Tuning the ionisation energy of Bi2Te2Se (single layer) by biaxial strain in its plane

At which biaxial strain in its plane does the ionisation energy of Bi2Te2Se (single layer) equal 5.37 eV, within 0.01 eV? PBE+rVV10L calculations in VASP are used to answer this. Runs are available at -0.75, 0, +0.75 and +1.5 % and at no intermediate or further settings.

Starting at 0 %, the calculated value is 5.46 eV.

The first value exceeds the target. To find which way to go, +0.75 % is tried next, which gives 5.54 eV.

A straight line through the last two runs reaches the target at about −0.84 %. The nearest available setting is −0.75 %, which gives 5.37 eV.

This is within the tolerance, so the search ends after three runs.